# Finding a target transverse speed of sound among crystals of three elements

Among 13 crystals of three elements, I searched for one with a transverse speed of sound within 0.070 km/s of 2.918 km/s, calculating the candidates one at a time with PET-OMat-S in UPET. Earlier calculations give the mean nearest-neighbour distance of all candidates, as listed below.

| candidate | structure | mean nearest-neighbour distance (Å) |
|---|---|---|
| Co2NiIr | P2_1/m | 2.49 |
| TaNb2Ru9 | Cmmm | 2.76 |
| Mn3PdN | Pm-3m | 2.13 |
| InAgSn | Cm | 3.10 |
| CoCu3Ag | I4mm | 2.55 |
| RbBiO3 | cubic perovskite | 2.35 |
| GaIn3As4 | P-43m | 2.58 |
| MgGeP2 | I-42d | 2.40 |
| Ge2Pb5C3 | Imm2 | 2.43 |
| Y2CoAg | P4/mmm | 2.98 |
| CoPdSi | P-62m | 2.35 |
| AuPd5Sn6 | P-3m1 | 2.78 |
| TaNbSb2 | Imm2 | 2.81 |

For crystals of three elements, earlier results indicate that a larger mean nearest-neighbour distance mostly goes with a smaller value of transverse speed of sound, and I chose the candidates with this in mind. I started with CoCu3Ag, which gives 2.200 km/s. Too low, so I looked for a smaller mean nearest-neighbour distance and took RbBiO3 (2.35 Å). The result is 3.038 km/s. A straight line through the last two results puts the target at a mean nearest-neighbour distance of about 2.38 Å. Of the remaining candidates, MgGeP2 comes nearest, at 2.40 Å. It gives 3.376 km/s. The rule of thumb failed for MgGeP2, whose result moved away from the target. The mean nearest-neighbour distance is not the only factor, so I went on with the search. Since the result is too high, the next candidate has a larger mean nearest-neighbour distance. I chose Co2NiIr (2.49 Å), which gives 2.910 km/s. This is the crystal sought, with a value that matches 2.918 km/s within the tolerance.